Calculations with r2SCAN, run in VASP 6.6.1, are made one candidate at a time to find which of 13 crystals of four elements reaches a formation energy of -0.8246 eV/atom, within 0.0900 eV/atom. The table lists the mean nearest-neighbour distance of each candidate, taken from earlier calculations.

```
candidate           mean nearest-neighbour distance (Å)
Al5GaSb5As (Pmm2)                                2.6034
Al5GaP2N4 (P3m1)                                 1.9771
MgHg3Te2S2 (P3m1)                                2.6265
CdAg2SnS4 (Pmn2_1)                               2.4596
Th2P2SeS (P2_1/m)                                2.8581
HfTi2WO8 (Pm)                                    1.9673
Ta3Nb3C4N2 (Pm)                                  2.1186
HfSiGeO6 (P2)                                    1.6894
NbVIr2O8 (Cmm2)                                  1.9282
AlInAg2Se4 (P2_1)                                2.4592
GaAu2BiO4 (P-3m1)                                2.0896
NaYSn2O6 (P4/mmm)                                2.1571
SrTiRu2O6 (P4/mmm)                               2.0738
```

Earlier results indicate that, for crystals of four elements, the formation energy is mostly higher where the mean nearest-neighbour distance is larger. The choice of candidates follows this pattern.

Calculating Ta3Nb3C4N2 first gives a formation energy of -0.6341 eV/atom.

To bring the value down, the search moves to a smaller mean nearest-neighbour distance. With 2.0738 Å, SrTiRu2O6 is chosen, and it gives -1.6186 eV/atom.

The value falls short of the target, so the next choice is GaAu2BiO4, whose mean nearest-neighbour distance is larger at 2.0896 Å. Its result is -0.8874 eV/atom.

The result is close enough to -0.8246 eV/atom, so this crystal is the one the search was looking for.